To find which of 14 crystals with the fluorite structure came to a lattice parameter a of 5.86 Å, within 0.04 Å, candidates were calculated singly in the unnamed plane-wave code with PBE. The following table gives the known mean atomic mass of each candidate.

| candidate | mean atomic mass (u) |
|---|---|
| SrF2 | 41.87 |
| TaGe2 | 108.74 |
| HfSi2 | 78.22 |
| HfGe2 | 107.92 |
| ZrO2 | 41.07 |
| BaF2 | 58.44 |
| SrCl2 | 52.84 |
| PtAl2 | 83.01 |
| NiSi2 | 38.29 |
| MoS2 | 53.36 |
| TeO2 | 53.20 |
| CdF2 | 50.14 |
| CeO2 | 57.37 |
| PbF2 | 81.73 |

Among crystals with the fluorite structure, a higher mean atomic mass had mostly gone with a larger lattice parameter a in earlier results. The choice was guided by this. PbF2 was calculated first. Its lattice parameter a was 6.00 Å. To bring the value down, HfSi2 was calculated next, its mean atomic mass being 78.22 u and thus lower. The result was 6.26 Å. Contrary to the rule of thumb, HfSi2 gave a value further from the target. The mean atomic mass alone did not decide the outcome. Since the value exceeded the target, the next candidate was BaF2, with a lower mean atomic mass of 58.44 u. Its result was 6.25 Å. The value lay above the target, so ZrO2, with a lower mean atomic mass (41.07 u), followed. It gave 5.12 Å. From the last two results, a straight line gave a mean atomic mass of about 52.45 u for the target. SrCl2, at 52.84 u, was the nearest remaining crystal and gave 7.04 Å. A straight line through the last two results put the target at a mean atomic mass of about 45.61 u. Of the remaining candidates, SrF2 came nearest, at 41.87 u, and it gave 5.86 Å. The search ended here, since this was the crystal that had been sought.